# Searching crystals of space group Pm for a chosen maximum zone-centre phonon frequency without LO shift

The question is which of 11 crystals of space group Pm has a maximum zone-centre phonon frequency without LO shift of 346.5 cm⁻¹, within 20.0 cm⁻¹. We calculate the maximum zone-centre phonon frequency without LO shift with LDA in VASP, one candidate at a time.

Earlier calculations give us the volume per atom for each candidate. They are collected here:

```
candidate,volume per atom (Å³)
AlInBiP,27.60
MgCd2HgTe4,33.08
NbMo3C2N2,10.12
BaZr2PbO6,14.31
TaSbO5,13.53
Si5GeSn2,23.20
Al2In2SbAs3,26.21
Al2InBAs4,21.04
Al2InBP4,18.68
KNaH4N2,10.74
BaSrTe2O6,16.56
```

We can lean on what is known for crystals of space group Pm. There, those with a larger volume per atom have mostly shown a lower maximum zone-centre phonon frequency without LO shift, and this guides the choice.

1. Let's begin with NbMo3C2N2. Its maximum zone-centre phonon frequency without LO shift is 691.3 cm⁻¹.
2. The result is above the target, so we pick a crystal with a larger volume per atom, namely TaSbO5 at 13.53 Å³, and get 904.7 cm⁻¹.
3. The rule of thumb doesn't hold for TaSbO5: the result got further from the target, so other things matter besides the volume per atom. We're over the target, so the next candidate should have a larger volume per atom. BaSrTe2O6 has 16.56 Å³, and it comes out at 743.1 cm⁻¹.
4. A linear estimate from the last two results points to a volume per atom of roughly 24.00 Å³. So we take Si5GeSn2, whose volume per atom is 23.20 Å³, and get 442.0 cm⁻¹.
5. The linear estimate says a volume per atom of about 25.31 Å³. The best match left is Al2In2SbAs3, with 26.21 Å³, and it comes out at 355.9 cm⁻¹.

That meets the target of 346.5 cm⁻¹ within the tolerance, so this crystal is the answer. The search took five runs.